It was to be found at which pressure the change in volume per atom of Y2AlBN4 (Cm) comes to −4.534 %, within 0.300 %. For this, calculations were run with r2SCAN in VASP 6.6.1. The settings at which runs are possible are limited to 2.5, 5, 7.5 and 10 GPa.

At 7.5 GPa, the first run gave −6.447 %. Too low a value was obtained, and one run does not show which way to go. A second run at 2.5 GPa gave −2.523 %. A straight line through the last two results gives about 5.1 GPa for the target. The nearest available setting is 5 GPa, which gave −4.616 %. This lies within the tolerance, and the search was stopped after three runs.